**Search over strain along [110] under uniaxial stress for a set mean nearest-neighbour distance of BaIn2 (P4/nmm)**

The question is which strain along [110] under uniaxial stress brings the mean nearest-neighbour distance of BaIn2 (P4/nmm) to 3.1944 Å, within 0.0030 Å. Calculations with PET-OMAD-S in UPET answer it. The available settings are -4.5, -3, -1.5 and 0 %. No others can be run.

Run one is at 0 %. It gives 3.2333 Å. The value so far is too high. It is known that stretching a crystal usually moves its atoms apart. This points to −1.5 %. The run there gave 3.2168 Å. Fitting a straight line to the last two points puts the target at about −3.5 %. The run at −3 %, the nearest option, gives 3.1959 Å. The value falls inside the tolerance. The search took three runs in all.